**Al2O3 (R-3c): biaxial strain in the (0001) plane required for a given volume per atom**

The aim was to find the biaxial strain in the (0001) plane at which the volume per atom of Al2O3 (R-3c) reached 8.826 Å³, within 0.040 Å³. This was determined by calculations with PBE+D3(BJ) in SIESTA. Only the settings -3, -1.5, 0, +1.5 and +3 % were open to calculation.

The first run, at 0 %, gave 8.654 Å³. The result up to this point was too low. Because stretching a crystal usually gives it more volume, the setting was changed to +3 %. This gave 9.052 Å³. A linear estimate from the last two runs gave about +1.3 %, and the calculation was therefore made at +1.5 %, the nearest setting, yielding 8.852 Å³. The target of 8.826 Å³ was thereby met within the tolerance, and the search ended after three runs.